The search covers 13 crystals that contain tungsten. Goal: an effective electron mass of 0.321 mₑ, within 0.080 mₑ. Each candidate is run separately with PBE in VASP.

Earlier calculations give the band gap of each candidate:

```
candidate,band gap (eV)
Ca3WO6 (P2_1/c),3.145
K2ZrWCl6 (P-3m1),0.415
K2TiWO6 (R3m),2.155
ZrGa2WO8 (Amm2),3.245
W2MoTeO12 (P1),0.785
ZnWO4 (P2/c),2.845
BaCaWPbO6 (I-4),2.706
MgCdWMoO8 (P2),2.606
Ca2WSeO8 (I-4),3.759
Ga3In3WO12 (R3),1.885
WO3 (Cmcm),1.345
WN2 (Fd-3m),0.706
Li2AlInW4O16 (C2),2.915
```

In earlier results on crystals that contain tungsten, band gaps and effective electron masses mostly rise together: a larger band gap, a larger effective electron mass. That guides the choice. Starting with Ca3WO6 gives 1.151 mₑ. Too high. A crystal with a smaller band gap comes next: Ga3In3WO12, at 1.885 eV. It gives 0.259 mₑ. This is the crystal that was looked for.